Question: at which biaxial strain in the (001) plane does the mean nearest-neighbour distance of Zr7HfN8 (C2/m) reach 2.2627 Å, within 0.0007 Å? Calculations with MACE-MPA-0 in MACE 0.3.16 are used to answer it. The settings at which a run can be performed are -2.25, -1.5, -0.75 and 0 %, and no intermediate values are available.

A first calculation at 0 % gives 2.2763 Å. With the result too high, the search turns to the side indicated by physics: stretching a crystal usually moves its atoms apart. Accordingly, −0.75 % is run next and returns 2.2715 Å. By a linear estimate through the last two points, the target lies at about −2.13 %. The next run uses −2.25 % and yields 2.2627 Å. With this result inside the tolerance of the target, the search is complete.